# Adjusting biaxial strain in the (001) plane to reach a target minimum direct gap in SnO2 (rutile)

The aim is to find the biaxial strain in the (001) plane that brings the minimum direct gap of SnO2 (rutile) to 0.87 eV, within a tolerance of 0.01 eV. The calculations are carried out with LDA (VWN) in FLEUR. Structural relaxation was carried out separately, with PBEsol, before the present calculations. The accessible settings are limited to -0.75, 0, +0.75 and +1.5 %, and the answer is therefore confined to these values.

The initial run at 0 % returned 0.81 eV. As the value is too low and the direction is not yet known, a second point was calculated at +1.5 %. The result was 0.68 eV. A linear estimate from the last two results places the target near -0.69 %. The run at -0.75 %, the closest setting available, gave 0.87 eV. The target is thus met within the tolerance, and the search concludes.